The question here concerns CuScO2 (P6_3/mmc): for what biaxial strain in the (10-10) plane is its density equal to 4.51 g/cm³, within 0.02 g/cm³? I address it with rigid-ion Morse, as implemented in LAMMPS. Calculations are available only at the following settings: -2.4, -1.2, 0, +1.2 and +2.4 %.

The first run, at 0 %, gives 4.58 g/cm³.

The value so far is too high. Since stretching a crystal usually lowers its density, I move to +2.4 %, which gives 4.44 g/cm³.

The straight line through the previous two results meets the target near +1.2 %. I chose +1.2 % as the closest setting and obtained 4.51 g/cm³.

The result falls within the tolerance, and three runs were enough to reach it.